### Finding the biaxial strain in the (010) plane that gives WMo3S8 (Pmm2) a target density

The task is to find the biaxial strain in the (010) plane that gives WMo3S8 (Pmm2) a density of 6.055 g/cm³, to within 0.020 g/cm³. The runs use PBE+D3(BJ) in VASP. Calculations are available only at the following settings: -2.4, -1.2, 0, +1.2 and +2.4 %.

The first run, at 0 %, gives 5.822 g/cm³. So far the result is too low. It is known that stretching a crystal usually lowers its density. The search therefore continues with -1.2 % and obtains 5.942 g/cm³. A straight line through the last two runs reaches the target at about -2.3 %. The nearest available setting is -2.4 %, which gives 6.064 g/cm³. With 6.064 g/cm³ at -2.4 %, the target of 6.055 g/cm³ is met. The search took three runs.